The task is to tune the biaxial strain in the (0001) plane for LuTlPI (R3m) until its mean nearest-neighbour distance is 2.8460 Å, give or take 0.0020 Å. Each run is a PBE+D3(BJ) calculation in GPAW. The available settings are -3.6, -2.4, -1.2 and 0 %. No other values can be run.

The first run is at 0 %. It gives 2.8594 Å. So far the value is too high. Physics helps here: stretching a crystal usually moves its atoms apart. The next run therefore uses -2.4 % and gives 2.8322 Å. A straight line through the last two runs reaches the target at about -1.2 %. The nearest available setting is -1.2 %. It gives 2.8458 Å. This meets the target of 2.8460 Å. The search took three runs.